**A search over the biaxial strain in the (001) plane for the density of Ga7Sb3P4 (Cm)**

The target is a density of 4.856 g/cm³ for Ga7Sb3P4 (Cm), with a tolerance of 0.010 g/cm³, and the setting to be varied is the biaxial strain in the (001) plane. The calculations are done with PBE in VASP 6.6.1. Runs can be carried out only at -1.5, -0.75, 0, +0.75 and +1.5 %, so the answer has to be found among these settings.

The first calculation, at +0.75 %, gives 4.705 g/cm³. Stretching a crystal usually lowers its density, as is known from physics. With the current value too low, this fixes the side on which the next setting lies, and -0.75 % was therefore run. Its result was 4.800 g/cm³.

A straight line through the last two results reaches the target at about -1.63 %. The nearest available setting is -1.5 %, which gives 4.849 g/cm³. The value now agrees with the target of 4.856 g/cm³ within the tolerance, and the search is complete after three runs.